The task is to find the pressure at which Li5NCl2 (R-3m) has a band gap of 2.02 eV, to within 0.01 eV. I use revPBE in Quantum ESPRESSO for the runs. For the structures, I used the result of a relaxation with PBEsol done before these runs. In this workflow I am limited to the settings 0, 3, 6 and 12 GPa.

My first run is at 0 GPa and gives 2.15 eV.
Because the first run, at the end of the range, gave a value that was too high, I could only move in one direction. I chose 3 GPa and obtained 2.08 eV.
A linear estimate from the last two runs puts the target near 5.6 GPa, so I run at 6 GPa, the closest setting available. It gives 2.02 eV.
With that, the target is met and no further runs are needed.